Search over biaxial strain in the (001) plane for a specified in-plane stress of Cu (fcc)

At what biaxial strain in the (001) plane does Cu (fcc) have an in-plane stress of 0.68 GPa, within 0.20 GPa? This is determined by calculation, using PBE in VASP. Only the settings -1.6, -0.8, +0.8 and +1.6 % are available for calculation.

A first calculation at +1.6 % yields 1.25 GPa. It is known that more stretching needs more tensile stress. As the present value is too high, the next run uses +0.8 %, which returns 0.56 GPa.

The value falls within tolerance, which concludes the search after two runs. For exactly 0.68 GPa, interpolation between the runs gives a setting of about +0.939 %.